For NaZnSb (P4/nmm), the biaxial strain in the (001) plane is varied until the product of resistivity and mean free path is within 0.50 ×10⁻¹⁶ Ω m² of 75.98 ×10⁻¹⁶ Ω m². The runs use PBEsol in the unnamed plane-wave code. No runs can be made at settings other than -2, -1, 0, +1 and +2 %.

The search begins at 0 %, which gives 83.61 ×10⁻¹⁶ Ω m². Since the result is too high and the direction of change is unknown from one point, a run at −2 % is added. It yields 102.42 ×10⁻¹⁶ Ω m².

Fitting a straight line to the last two results puts the target near +0.8 %. The run is made at +1 %, the nearest available setting, giving 77.20 ×10⁻¹⁶ Ω m². Since the last step fell short of the target, the next setting is +2 %. The result is 75.98 ×10⁻¹⁶ Ω m². The result lies close enough to the target of 75.98 ×10⁻¹⁶ Ω m², so no further run is needed.